Ba2TiSnO6 (P4/mmm): finding the right biaxial strain in the (001) plane for a target density

At which biaxial strain in the (001) plane does the density of Ba2TiSnO6 (P4/mmm) come to 6.164 g/cm³, give or take 0.020 g/cm³? We answer this with PBE runs in VASP. The available settings are limited to 0, +1.5, +3 and +4.5 %, and the answer must be sought among these.

At 0 % the first run comes out at 6.414 g/cm³. The value so far is too high. Since stretching a crystal usually lowers its density, the next run uses +3 %, which gives 6.159 g/cm³. That is within the tolerance, so the search stops here after two runs. For the record, interpolation between runs puts exactly 6.164 g/cm³ at about +2.94 %.